This section searches 9 crystals that contain aluminium for a minimum direct gap of 4.564 eV within 0.100 eV, calculating one candidate after another with PBE0@PBE in GPAW 26.7.0. Structures: relaxed with PBE prior to these calculations. For every candidate the mean atomic mass is available in advance:

| candidate | structure | mean atomic mass (u) |
|---|---|---|
| Al2GaInP4 | P-4m2 | 45.30 |
| Al2Ga2InAs5 | Cm | 68.28 |
| Al3BP4 | Cm | 26.96 |
| Al2GaInP4 | Pm | 45.30 |
| AlInO3 | R-3c | 37.96 |
| AlGaO3 | Cm | 28.94 |
| AlGaIn2O6 | P-6m2 | 42.23 |
| AlGaSnO5 | P2/m | 36.93 |
| GaAlN2 | P-4m2 | 31.18 |

In earlier results for crystals that contain aluminium, the minimum direct gap mostly falls as the mean atomic mass rises: a higher mean atomic mass goes with a smaller minimum direct gap. The candidates are chosen accordingly.

The first candidate is Al2Ga2InAs5, with a minimum direct gap of 1.807 eV.

Since the value lies below the target, AlInO3 is chosen for its lower mean atomic mass of 37.96 u. It yields 4.181 eV.

A linear estimate gives about 33.07 u for the mean atomic mass required. Among the candidates not yet calculated, GaAlN2 is closest at 31.18 u. Its result is 4.596 eV.

This is the crystal sought. The search is complete after three runs.